The task is to find which of 13 elemental crystals has a Debye temperature of 1399 K, within 50 K. The Debye temperature is calculated for one candidate at a time, with MACE-MPA-0 in MACE.

Earlier calculations provide the volume per atom for each of the candidates, which we collect in the table below.

```json
[
  {"candidate": "Ag", "structure": "fcc", "volume per atom (Å³)": 18.0},
  {"candidate": "Si", "structure": "diamond", "volume per atom (Å³)": 20.4},
  {"candidate": "Mo", "structure": "bcc", "volume per atom (Å³)": 15.6},
  {"candidate": "Ge", "structure": "Pm-3m", "volume per atom (Å³)": 19.9},
  {"candidate": "Li", "structure": "hcp", "volume per atom (Å³)": 20.0},
  {"candidate": "Fe", "structure": "fcc", "volume per atom (Å³)": 10.3},
  {"candidate": "Fe", "structure": "bcc", "volume per atom (Å³)": 11.9},
  {"candidate": "C", "structure": "R-3", "volume per atom (Å³)": 5.5},
  {"candidate": "Be", "structure": "hcp", "volume per atom (Å³)": 7.8},
  {"candidate": "Sb", "structure": "Pm-3m", "volume per atom (Å³)": 30.0},
  {"candidate": "Te", "structure": "Pm-3m", "volume per atom (Å³)": 32.6},
  {"candidate": "Ta", "structure": "bcc", "volume per atom (Å³)": 18.3},
  {"candidate": "W", "structure": "bcc", "volume per atom (Å³)": 16.0}
]
```

Among elemental crystals, a larger volume per atom has mostly gone together with a lower Debye temperature in earlier results. This trend, which we apply only within elemental crystals, guides our choice. The search starts with Sb, for which the result is 202 K. Since the result is below the target, we turn to a crystal with a smaller volume per atom, namely Fe (bcc) (11.9 Å³). It gives 518 K. The result is too low, so we pick C, which has a smaller volume per atom of 5.5 Å³. Its calculation gives 2063 K. Taking the last two results as points on a straight line places the target at a volume per atom near 8.3 Å³. With 7.8 Å³, Be is the nearest remaining candidate. It gives 1376 K. For Be we obtain 1376 K, close enough to 1399 K, so the search is complete after four runs.